The question here is which of 9 crystals of space group P4/mmm that contain silver has a minimum optical phonon frequency of 103 cm⁻¹, within 1 cm⁻¹. We calculate the minimum optical phonon frequency one candidate at a time with HSE06 in the unnamed plane-wave code.

We don't have to calculate the mean atomic mass. It is already known for all candidates:

| candidate | mean atomic mass (u) |
|---|---|
| Al4Ni3Ag | 48.98 |
| AgPd2Sn | 109.86 |
| InAg2Au | 131.88 |
| Al3NiAg2 | 59.23 |
| In5Ag | 113.66 |
| TiAlAg2 | 72.65 |
| Y3Zn2Ag | 84.22 |
| La2CuAg | 112.31 |
| Cu5Ag | 70.93 |

Among crystals of space group P4/mmm that contain silver, earlier results show that a higher mean atomic mass mostly comes with a lower minimum optical phonon frequency. This guides which candidate we try next.

We start with Al3NiAg2, and its minimum optical phonon frequency comes out as 62 cm⁻¹.

With the value below the target, Al4Ni3Ag is tried next for its lower mean atomic mass of 48.98 u. The result is 103 cm⁻¹.

This result is close enough to 103 cm⁻¹, which makes it the crystal we were after.